Target: a volume per atom of 24.69 Å³ for Al2In4SbP5 (Pm), within 0.03 Å³. Variable: strain along [001] under uniaxial stress. Method: PBE+D3(BJ) in CP2K. Only the settings -4.5, -3, -1.5 and 0 % are accessible to the calculations.

The search starts at 0 %, which gives 25.09 Å³. −3 % is chosen next because the value so far is too high and stretching a crystal usually gives it more volume. It gives 24.69 Å³. The result matches 24.69 Å³ within the tolerance. The search ends here.